## On the pressure required for a given band gap of Zn2SeS (P3m1)

This section seeks the pressure that brings the band gap of Zn2SeS (P3m1) to 1.59 eV within 0.01 eV, using a series of PBE+D3 calculations in Quantum ESPRESSO. The set of settings at which calculations were possible is limited to 0, 0.5, 1, 1.5 and 2 GPa.

Calculated at 0 GPa, the value is 1.54 eV. A value that is too low at an extreme setting leaves only one direction open. Accordingly, 0.5 GPa was examined next, and it gave 1.56 eV. The last step moved the value in the right direction but not far enough, so the next calculation goes further, to 1.5 GPa. It gives 1.61 eV. A linear estimate from the last two runs places the target near 1.10 GPa. The closest setting that can be used is 1 GPa, and there the value is 1.59 eV. The target is thus reached within the tolerance, and the search ends here.